Finding the biaxial strain in the (0001) plane that gives CrFe3Co2O8 (R-3m) a chosen density

The target is a density of 5.38 g/cm³ for CrFe3Co2O8 (R-3m), with a tolerance of 0.01 g/cm³. Runs with PBE in VASP are made at different values of the biaxial strain in the (0001) plane until it is met. No settings other than -1.5, -0.75, 0, +0.75 and +1.5 % can be run.

A first run at 0 % gives 5.33 g/cm³.

Because stretching a crystal usually lowers its density, the search can respond to a value that is too low in a definite way. It continues with -0.75 %. That run gives 5.37 g/cm³. With this value the target is reached within the tolerance. The search is complete.